Reaching a set density in HfTi2NbO8 (Pmmm) by varying the pressure

Which pressure puts the density of HfTi2NbO8 (Pmmm) at 6.25 g/cm³, within 0.02 g/cm³? Calculations with r2SCAN in VASP settle it. Runs are only available at 0, 4, 8 and 16 GPa.

First run at 0 GPa, result 6.07 g/cm³. Since pressure raises the density and the value so far is too low, 8 GPa is the next setting to try. It gives 6.26 g/cm³. That meets the target of 6.25 g/cm³ within the tolerance, so no further runs are needed.